For FeNi3 (R-3m), the biaxial strain in the (0001) plane required for a density of 8.482 g/cm³ within 0.030 g/cm³ is located by successive EAM runs in LAMMPS. Calculations are available only at the following settings: -2, -1, 0, +1 and +2 %.

The search starts at 0 %, giving 8.711 g/cm³. It is known that stretching a crystal usually lowers its density. As the value so far is too high, the search moves to +1 %, which gives 8.584 g/cm³. The linear estimate is +1.8 %. The nearest setting, +2 %, is calculated next and gives 8.461 g/cm³. With this result inside the tolerance, the search concludes after three runs.